### Worked exercise: searching crystals that contain arsenic for a given maximum zone-centre phonon frequency without LO shift

The task is to find, among 10 crystals that contain arsenic, one whose maximum zone-centre phonon frequency without LO shift is 313.91 cm⁻¹ to within 10.00 cm⁻¹. Each candidate is calculated in turn with PBE in the unnamed code.

From earlier calculations we already know the bulk modulus of every candidate. These values are collected in the following table.

| candidate | structure | bulk modulus (GPa) |
|---|---|---|
| AlGaSbAs | R3m | 55 |
| RuAs2 | Pnnm | 150 |
| In6As3P2N | P31m | 59 |
| Al2GaAsP2 | Imm2 | 75 |
| AlGaBAs3 | P3m1 | 75 |
| Al2SbAs | P-4m2 | 57 |
| GaIn5As6 | Cm | 50 |
| Al2GaAs3 | Imm2 | 65 |
| InBAsP | P-4m2 | 83 |
| Li2TaAsO6 | R3 | 150 |

Among crystals that contain arsenic, a higher bulk modulus mostly goes with a higher maximum zone-centre phonon frequency without LO shift, according to earlier results. This helps us choose the next candidate.

A calculation for InBAsP comes first and yields 593.10 cm⁻¹. This is too high, so we turn to a crystal with a lower bulk modulus: GaIn5As6, with 50 GPa. It gives 222.09 cm⁻¹. The value falls short, which points to a crystal with a higher bulk modulus. For Al2GaAs3 (bulk modulus 65 GPa) the calculation yields 346.55 cm⁻¹. A straight line through the last two results puts the target at a bulk modulus of about 61 GPa. Of the remaining crystals, In6As3P2N comes nearest (59 GPa), and it gives 452.41 cm⁻¹. Here the guide fails, since In6As3P2N moved away from the target. The bulk modulus is only part of the story, so we keep searching. We are above the target, so we move to AlGaSbAs, with a lower bulk modulus of 55 GPa. Its result is 310.33 cm⁻¹. The result fits the target of 313.91 cm⁻¹, so this is the crystal we wanted. In all, the search took five runs.